**The volume per atom of CoW5 (Cmmm) as a function of pressure: work so far**

We want to find the pressure at which the volume per atom of CoW5 (Cmmm) comes to 14.828 Å³, to within 0.020 Å³, using PBEsol calculations in VASP 6.6.1. We can run the calculation at 0, 2.5, 5 and 7.5 GPa, but not at settings between these values.

At 0 GPa, the starting point, the result is 14.958 Å³. Our current value was too high. Physics helps here: pressure lowers the volume per atom. That fixes the side of the next setting, 5 GPa, and the run there gave 14.718 Å³. A straight line through the last two runs reaches the target at about 2.7 GPa. The nearest setting available is 2.5 GPa, and it gives 14.836 Å³. The value is within the tolerance, and we stopped the search at this point, after three runs in total.